Which thickness of a film with (110) faces gives SiS2 (I-42d) a minimum direct gap of 2.53 eV, within 0.01 eV? Runs with TPSS in VASP settle it. Before the property calculations, each structure was relaxed with PBE. Runs can be done only at 7.6, 9.5, 11.4 and 13.4 Å.

The run at 13.4 Å comes first and returns 2.66 eV. Since the first run, at an extreme setting, came out too high, the search can only move in one direction. 9.5 Å is next and yields 2.64 eV. The value moved toward the target without reaching it. Going further, to 7.6 Å, gives 2.53 eV. The result is close enough to 2.53 eV, and the search ends here.